# Search among crystals of space group Pnma by density

Among 11 crystals of space group Pnma, the aim is a density of 5.690 g/cm³ within 0.300 g/cm³. Candidates are calculated one after another with AM05 in SIESTA 5.4.2.

Below, each candidate appears with its known mean atomic mass.

| candidate | mean atomic mass (u) |
|---|---|
| HfTaSi | 129.17 |
| PbCl2 | 92.70 |
| PdSi | 67.25 |
| PtSi | 111.58 |
| PdSn | 112.56 |
| SnCl2 | 63.20 |
| HfPtSi | 133.89 |
| TiNiSi | 44.88 |
| TiTaSi | 85.63 |
| CsPbBr3 | 115.96 |
| AgAuS | 112.30 |

Guiding the choice is a trend seen in earlier results for crystals of space group Pnma: a higher mean atomic mass mostly goes with a higher density.

The first candidate is HfTaSi, with a density of 12.489 g/cm³. With the value above the target, PdSi is tried next for its lower mean atomic mass of 67.25 u. The result is 7.727 g/cm³. This is too high, so a crystal with a lower mean atomic mass comes next: TiNiSi, whose mean atomic mass is 44.88 u. It gives 5.811 g/cm³. That is close enough to 5.690 g/cm³, so the search stops after three runs.